Goal of this workflow: a volume per atom of 10.230 Å³ (within 0.040 Å³) for H4C9N2O (C2/m), reached by adjusting the biaxial strain in the (010) plane. Each run is an HSE06+D3 calculation in VASP. The set of settings that can be run is fixed to -2, -1, 0, +1 and +2 %.

Running at −2 % first, we obtain 9.520 Å³.

Running 0 % next gives 9.865 Å³. This setting was chosen because the value was too low and stretching a crystal usually gives it more volume.

Going by a straight line through the two latest results, the target should be at roughly +2.1 %. So we take +2 %, the nearest available, and obtain 10.235 Å³.

That is close enough to 10.230 Å³, and the search ends after three runs.